We ask at which thickness of a film with (110) faces the net spin moment per atom of Fe (bcc) reaches 2.300 μB, within 0.010 μB. We answer this with PBE calculations in GPAW 26.7.0. Calculations are available only at 4, 10, 16 and 22 Å.

We begin with 22 Å, which gives 2.260 μB.

The first run used a setting at one end of the range and gave a value that is too low. Only settings on one side remain. The next run therefore uses 16 Å, which gives 2.293 μB.

The search is complete after two runs, as this result lies within the tolerance.